At what strain along [001] under uniaxial stress does Fe2Ni3Pt3 (P4mm) attain a density of 13.721 g/cm³, to within 0.006 g/cm³? Calculations with MACE-MPA-0 in MACE 0.3.16 are used to answer this. Calculations are available only at the following settings: -2, -1, 0 and +1 %.

The search begins at 0 %, where the result is 13.703 g/cm³. So far the value is too low. It is known that stretching a crystal usually lowers its density. The search therefore moves to -1 %, and the result is 13.735 g/cm³. The search ends without a setting that satisfies the tolerance. Between the neighbouring settings -1 % and 0 % the result passes the target of 13.721 g/cm³, but neither is close enough. The best available is -1 %, at 13.735 g/cm³. Linear interpolation places the target at about -0.6 %.